This entry follows a search among 9 crystals of four elements for a maximum zone-centre phonon frequency without LO shift of 652.87 cm⁻¹, to within 20.00 cm⁻¹. Each candidate was calculated in turn with LDA in SIESTA.

For each candidate the mean atomic mass is already known. It is listed here.

```json
[
  {"candidate": "Al2Cu2TeS3", "structure": "C2", "mean atomic mass (u)": 50.6},
  {"candidate": "GeSn2Te2Se", "structure": "P-3m1", "mean atomic mass (u)": 107.4},
  {"candidate": "PbAs2Te2S2", "structure": "R3m", "mean atomic mass (u)": 96.6},
  {"candidate": "In3CuP2Te2", "structure": "P-4m2", "mean atomic mass (u)": 90.6},
  {"candidate": "Ag2HgSiTe4", "structure": "I-42m", "mean atomic mass (u)": 119.4},
  {"candidate": "BiSbS2I2", "structure": "Pmn2_1", "mean atomic mass (u)": 108.1},
  {"candidate": "Al5Sb2As2P", "structure": "R3m", "mean atomic mass (u)": 55.9},
  {"candidate": "ZrHfSe2S2", "structure": "P-3m1", "mean atomic mass (u)": 82.0},
  {"candidate": "Sr2InPO6", "structure": "Fm-3m", "mean atomic mass (u)": 41.7}
]
```

Within crystals of four elements, the mean atomic mass and the maximum zone-centre phonon frequency without LO shift have mostly moved in opposite directions in earlier results: a higher mean atomic mass, a lower maximum zone-centre phonon frequency without LO shift. That helps decide where to look. A first calculation for PbAs2Te2S2 yields a maximum zone-centre phonon frequency without LO shift of 230.36 cm⁻¹. Below the target, so the search turns to a lower mean atomic mass. For Sr2InPO6, with a mean atomic mass of 41.7 u, the result is 855.96 cm⁻¹. The last two results, joined by a straight line, suggest a mean atomic mass of about 59.5 u. The nearest candidate still available is Al5Sb2As2P at 55.9 u. It gives 429.94 cm⁻¹. Drawing a straight line through the two most recent results gives a mean atomic mass of roughly 48.5 u. Among those left, Al2Cu2TeS3 (50.6 u) is nearest, and its result is 439.33 cm⁻¹. Result: none. Judging by the results so far and the search rule, the mean atomic mass of the wanted crystal should be between 41.7 u and 50.6 u. No candidate left to try has a mean atomic mass in that range. The best result, 855.96 cm⁻¹, belongs to Sr2InPO6.